At what biaxial strain in the (100) plane is the density of ReMo3TeS7 (Cm) equal to 6.17 g/cm³, within 0.01 g/cm³? PBE+D3(BJ) calculations in VASP give the answer. The search is limited to 0, +0.75, +1.5 and +2.25 %, as runs at other settings are not possible.

The first run, at +0.75 %, gives 6.30 g/cm³. +1.5 % comes next, because stretching a crystal usually lowers its density and the value so far is too high. It gives 6.23 g/cm³. A straight line through the two latest runs points to about +2.14 %. The run at +2.25 %, closest to it, gives 6.16 g/cm³. Close enough to the target. Search finished after three runs.